At which share of Mo replaced by Ta does the distance to the site's neighbours of MoAs2 (C2/m) come to 2.7791 Å, within 0.0010 Å? We answer this with PBEsol calculations in VASP 6.6.1. The available settings are limited to 0, 8.33, 16.67 and 25 %.

At 8.33 %, the first run gives 2.8028 Å.

This is too high, and one run does not show which way to go, so a second run follows at 0 %. It gives 2.7790 Å.

This is close enough to the target, and the search ends after two runs.

Between the runs, linear interpolation places exactly 2.7791 Å at about 0.04 %.